## Matching a target band gap within crystals that contain aluminium

Which of 16 crystals that contain aluminium has a band gap of 1.639 eV, within 0.100 eV? The band gap is calculated with optB88-vdW in CP2K, one candidate at a time. Before these calculations, the structures had been relaxed with a different method, PBE+D3(BJ).

The mean atomic mass of each candidate is already known and listed below.

```
candidate            mean atomic mass (u)
AlBN2 (P3m1)                        16.45
Al3B5Sb8 (P3m1)                     69.32
Al2GaBN4 (Cm)                       23.82
Al4SeS3 (P3m1)                      35.38
AlB2As3 (P-6m2)                     45.56
AlBAs2 (P3m1)                       46.91
AlB3N4 (Pmm2)                       14.43
Ti2AlPd3Cl2 (I-4m2)                 64.11
Al2GaInTeSe3 (Cm)                   75.38
Al2BAsN4 (Cm)                       24.47
Al2SeS (R3m)                        41.25
AlB7N8 (Imm2)                       13.42
Al3B5P8 (P3m1)                      23.92
Hf2AlPd3Cl2 (I-4m2)                 96.77
Al2InBN4 (Cm)                       29.45
AlGa2B3N6 (Amm2)                    23.57
```

For crystals that contain aluminium, earlier results suggest that a higher mean atomic mass usually comes with a smaller band gap, so the choice follows that trend. The calculation for Al2GaInTeSe3, the first candidate, gives a band gap of 1.058 eV. The result is below the target. The next candidate should have a lower mean atomic mass, and Al3B5Sb8 (mean atomic mass 69.32 u) gives 0.000 eV. The result for Al3B5Sb8 departs from the expected trend and takes the value away from the target, so the mean atomic mass cannot be all that matters. The search continues. A candidate with a lower mean atomic mass should bring the value up. The next one is Al2InBN4, whose mean atomic mass is 29.45 u, and it gives 1.658 eV. The search ends here after three runs: this crystal meets the target.